## PbSe (rock salt): pressure required for a target Young's modulus

Calculations with PBEsol in VASP 6.6.1 serve to find the pressure at which the Young's modulus of PbSe (rock salt) equals 92.65 GPa within 0.80 GPa. No settings other than 0, 2, 4 and 6 GPa were accessible to the calculations.

The search starts at 0 GPa, which gives 76.56 GPa.

The value from the first run, made at an extreme setting, lies below the target. With the search thus confined to one side, 4 GPa follows and gives 87.14 GPa.

By a linear estimate from the last two runs, the target lies at about 6.1 GPa. The nearest setting, 6 GPa, yields 93.01 GPa.

This falls within the tolerance, which concludes the search.